Target: a minimum direct gap of 2.300 eV for Ba2ZrTiO6 (P4mm), within 0.020 eV, reached by adjusting the biaxial strain in the (001) plane. Method: PBE, in ABINIT 10.8.3. Within this protocol, a run can be made at each of -3.6, -2.4, -1.2 and 0 %, and at no setting outside this list.

We begin at -1.2 %, which yields 2.196 eV. The result falls short of the target. With only one run the direction is unclear, so -2.4 % is tried as a second point and gives 2.299 eV. This value satisfies the tolerance, so the protocol stops at this point.